## Finding the biaxial strain in the (0001) plane that gives W2Mo2Se5S3 (P3m1) a chosen minimum direct gap

We want the minimum direct gap of W2Mo2Se5S3 (P3m1) to come to 1.251 eV, within 0.020 eV, and ask which biaxial strain in the (0001) plane achieves this. The answer comes from optB88-vdW calculations in SIESTA. We did not relax the structures with the same method: that step had already been done with PBE+D3(BJ). The choice is restricted to -1.5, -0.75, 0, +0.75 and +1.5 %, since these are the only settings at which a run can be made.

We begin at 0 % and obtain 1.170 eV. Too low, then. One point says nothing about direction, so we add a run at +0.75 % and obtain 1.081 eV. By a straight-line estimate from the two latest runs, we need about -0.68 %. The closest setting is -0.75 %, which gives 1.258 eV. The search is finished, since this value is close enough to 1.251 eV. It took three runs.